Which of the 13 crystals of space group P2_1/c has a band gap of 1.132 eV, within 0.100 eV, is found by calculating candidates in turn with PBEsol in Quantum ESPRESSO. The structures used here are those relaxed with PBE. The candidates, with their known mean atomic mass:

| candidate | mean atomic mass (u) |
|---|---|
| CoSb2 | 100.82 |
| Na2TaSbO6 | 44.47 |
| Sr2ZrHfO6 | 54.09 |
| WO3 | 57.96 |
| ZrO2 | 41.07 |
| TiVO4 | 27.13 |
| HfTaO4 | 70.57 |
| NbWO4 | 56.79 |
| WO2 | 71.95 |
| WSe3 | 105.19 |
| CdNiSb4 | 109.69 |
| HfTiO4 | 48.39 |
| ZrGeO4 | 37.98 |

In earlier results for crystals of space group P2_1/c, the mean atomic mass and the band gap mostly move in opposite directions: a higher mean atomic mass, a smaller band gap. This trend guides the search among the candidates.

1. The first candidate is ZrO2. Its band gap comes out at 3.570 eV.
2. The value is above the target. The next candidate, WO2, has a higher mean atomic mass of 71.95 u and yields 0.000 eV.
3. Fitting a straight line to the last two results gives a mean atomic mass of roughly 62.16 u. Of those left, WO3 (57.96 u) is nearest, and its value is 1.174 eV.

The result is within the tolerance, so this is the crystal that was looked for.